Using r2SCAN in the unnamed plane-wave code, we look for the biaxial strain in the (001) plane that brings the mean nearest-neighbour distance of Sc2TaNbO8 (I-4) to 1.917 Å, within 0.001 Å. Any answer must be taken from the settings that can actually be run, which are -3, -2, -1 and 0 %.

We start at 0 %, which gives 1.932 Å.
The current value is too high. It is known that stretching a crystal usually moves its atoms apart, so -1 % is the sensible next step. The run at -1 % gives 1.925 Å.
From a straight line through the last two runs, the target should lie near -2.1 %. A run at -2 %, the nearest setting on offer, gives 1.917 Å.
The result lies within the tolerance, which ends the search after three runs.